### Selecting one of the films with (100) faces by electron affinity

Among 17 films with (100) faces, I searched for one with an electron affinity within 0.08 eV of 1.97 eV, calculating the candidates one at a time with HSE06@PBE in GPAW. For the structures I relied on a prior relaxation with PBE.

Earlier calculations give the band gap of all candidates, as listed below.

| candidate | crystal structure | film | band gap (eV) |
|---|---|---|---|
| ZnAs(100) | Pbca | 8.6 Å | 1.342 |
| YTaO4(100) | P2_1 | 15.5 Å | 4.853 |
| Ga2SeS2(100) | Imm2 | 5.6 Å | 2.690 |
| Cd3TeSeS(100) | Imm2 | 6.6 Å | 1.899 |
| Zn3SO2(100) | Imm2 | 7.0 Å | 3.235 |
| GaAlAs2(100) | P-4m2 | 18.3 Å | 1.601 |
| CaMgH4(100) | P2_1/m | 11.5 Å | 3.764 |
| GaAlN2(100) | – | 10 Å, Al at the surface | 3.592 |
| ZnO(100) | P4_2/mnm | 5.6 Å | 3.148 |
| Al2GaP3(100) | I-4m2 | 3.9 Å | 3.017 |
| SiO2(100) | P4_32_12 | 7.6 Å | 7.367 |
| GaIn2N3(100) | Cmc2_1 | 15.6 Å | 1.204 |
| Te5Se(100) | C2 | 11.7 Å | 0.991 |
| Ge4Se5S3(100) | C2 | 10.2 Å | 2.147 |
| SnCO4(100) | I-4 | 9.7 Å | 3.736 |
| Al4GaAs2P3(100) | Imm2 | 7.9 Å | 2.038 |
| LaAl2BiO6(100) | I-42m | 10.7 Å | 3.825 |

For films with (100) faces, earlier results indicate that a larger band gap mostly goes with a smaller value of electron affinity, and I chose the candidates with this in mind.

The first candidate is SnCO4(100), and its electron affinity comes out as 5.96 eV. Too high, so I looked for a larger band gap and took SiO2(100) (7.367 eV). The result is 2.02 eV. This is the crystal sought, with a value that matches 1.97 eV within the tolerance.